# Search for a wanted formation energy among crystals of space group P-6m2

Among 11 crystals of space group P-6m2, the task is to find one with a formation energy of -0.54 eV/atom, within 0.06 eV/atom. The formation energy is calculated with SevenNet-0+D3(BJ) in SevenNet, one candidate at a time. For each candidate, the mean atomic mass is already known and is given in the following table.

```
candidate	mean atomic mass (u)
CsCdCO3F	46.3
GaInTe2	109.9
CdAgHCO3	40.2
GaInS2	62.2
MoTeSe	100.8
Al2SeS	41.2
GaInTeSe	97.8
ScNbAs2	71.9
La4P2O3	74.0
GaInSe2	85.6
RbCdHCO3	37.0
```

In earlier results for crystals of space group P-6m2, the mean atomic mass and the formation energy mostly rise together, so that a higher mean atomic mass tends to mean a higher formation energy. The candidates are picked with this in mind. Starting with CsCdCO3F, the calculated formation energy is -1.75 eV/atom. Since the value is too low, the next choice is MoTeSe, with a higher mean atomic mass of 100.8 u. The result is -0.52 eV/atom. This is the crystal the search was looking for.